To find the pressure that brings the density of Li (fcc) to 0.48 g/cm³ within 0.02 g/cm³, runs with PBEsol in the unnamed code are made at several settings. Runs could be performed at -2, -1, 0, 0.3, 0.7, 1.5, 3, 5, 7.5 and 10 GPa and at no other settings.

A first calculation at 0.7 GPa gives 0.60 g/cm³. The value so far was too high. Since pressure raises the density, the next run moved to -1 GPa, which gave 0.53 g/cm³. On a straight line through the two latest results, the target falls at about -2.21 GPa, and the run at -2 GPa, the nearest available setting, gives 0.47 g/cm³. That result is within the tolerance, and no further runs were needed.